The question here is which of 11 crystals that contain chlorine has a mean nearest-neighbour distance of 2.058 Å, within 0.040 Å. The mean nearest-neighbour distance is calculated one candidate at a time with SevenNet-l3i5 in SevenNet 0.13.0.

The mean atomic mass of each candidate is already known and is listed in the following table.

| candidate | structure | mean atomic mass (u) |
|---|---|---|
| Cs2TlBiCl6 | Fm-3m | 89.2 |
| CsRbZrCl6 | F-43m | 58.0 |
| Bi2I2NCl | P-4m2 | 120.2 |
| BeCl2 | P3_121 | 26.6 |
| Ca2FeClO3 | P4/nmm | 31.3 |
| K3BrCl2 | Immm | 44.7 |
| Cs2SnI3Cl3 | R3m | 96.8 |
| In2Pd3PCl | R3m | 87.9 |
| TlClO4 | F-43m | 50.6 |
| Ba4Co2P3Cl3 | C2/m | 72.2 |
| Y4SbClO4 | C2/m | 57.7 |

Since earlier results for crystals that contain chlorine show that a higher mean atomic mass mostly goes with a larger mean nearest-neighbour distance, the mean atomic mass serves as a guide in this search.

Starting with Bi2I2NCl, we obtain a mean nearest-neighbour distance of 2.935 Å.

To bring the value down, we go to a lower mean atomic mass. The candidate CsRbZrCl6, at 58.0 u, gives 2.776 Å.

The result lies above the target. We therefore move to a lower mean atomic mass and calculate BeCl2 (26.6 u), which yields 2.034 Å.

Since this is within the tolerance of the target, no further crystals need to be examined.